To find out which strain along [001] under uniaxial stress brought the volume per atom of ZnHgSe2 (Cm) to 27.035 Å³ (within 0.010 Å³), I did a series of calculations in MACE with MACE-MPA-0. Only the settings -1, 0, +1 and +2 % were available for runs, so I could not check anything in between.

My first run was at 0 %. It gave 27.130 Å³. Since stretching a crystal usually gives it more volume and the current value was too high, the next run went to -1 %. That run gave 27.040 Å³. Since that was close enough to 27.035 Å³, no further runs were needed.